Finding the biaxial strain in its plane that gives WSeS (single layer) a chosen maximum zone-centre phonon frequency without LO shift

Calculations with r2SCAN in VASP seek the biaxial strain in its plane at which the maximum zone-centre phonon frequency without LO shift of WSeS (single layer) equals 412.01 cm⁻¹, within 0.70 cm⁻¹. The possible settings are -1.6, -0.8, 0, +0.8 and +1.6 %. Values between them were not calculated.

The first run is made at 0 %. The result is 419.09 cm⁻¹. This lies above the target. To find the direction, a run at -0.8 % follows. It yields 422.24 cm⁻¹.

A straight line through the last two runs reaches the target at about +1.80 %. The nearest available setting is +1.6 %. It gives 412.10 cm⁻¹. This is close enough to the target. The search took three runs in all.

Each run described above is listed below. The rows follow the order of the runs.

```
strain (%),"max. phonon at Γ, no LO shift (cm⁻¹)"
0,419.09
-0.8,422.24
1.6,412.10
```